The aim is to identify the biaxial strain in the (001) plane for which Pd (fcc) exhibits a density of states near the Fermi level of 2.025 states/eV per atom within 0.006 states/eV per atom. The calculations employ r2SCAN as implemented in the unnamed code. In the present work, only the settings -3, -2, -1 and 0 % were accessible to calculation.

The first run, at 0 %, gives 2.044 states/eV per atom.

A result that is too high at the outermost setting leaves only one direction open. The subsequent run therefore used -1 %, for which the value was 2.027 states/eV per atom.

The value thus meets the target of 2.025 states/eV per atom within the stated tolerance, and the search ends here after two runs.